A screen of crystals that contain germanium for a given density

This record asks which of 9 crystals that contain germanium has a density of 3.86 g/cm³, to within 0.10 g/cm³. The density is calculated for one candidate at a time with r2SCAN+rVV10 in the unnamed code. The mean atomic mass of each candidate is already known and is listed below.

| candidate | structure | mean atomic mass (u) |
|---|---|---|
| Si3Ge2Sn3C4 | P3m1 | 53 |
| ZnGe4PbN2 | P-6m2 | 74 |
| SiGe2Pb3 | P3m1 | 132 |
| CoGe2 | fluorite | 68 |
| SiGe2C3 | P3m1 | 35 |
| SiGe2Sn3 | P3m1 | 88 |
| GeSe | Pnma | 76 |
| GeSnS3 | P2_1/c | 58 |
| Si7Ge2C5 | R3m | 29 |

The choice was guided by earlier results for crystals that contain germanium: where the mean atomic mass is higher, the density is mostly higher as well.

Starting with SiGe2Pb3, the calculated density is 7.15 g/cm³.

As the result exceeds the target, the next candidate has a lower mean atomic mass. GeSnS3 (58 u) yields 3.91 g/cm³.

This crystal meets the target within the tolerance, and the search finished after two runs.